We search for the share of Sn replaced by Ge that brings the volume per atom of Si2SnC (R3m) to 18.41 Å³, with a tolerance of 0.10 Å³. Each run uses MACE-MPA-0 in MACE 0.3.16. The choice of settings is limited to 0, 33.3, 66.7 and 100 %.

The first run, at 66.7 %, gives 16.41 Å³. Too low, but a single point does not tell the direction. The second run, at 0 %, gives 18.37 Å³. The deviation from the target of 18.41 Å³ is within the tolerance, so no further runs are needed.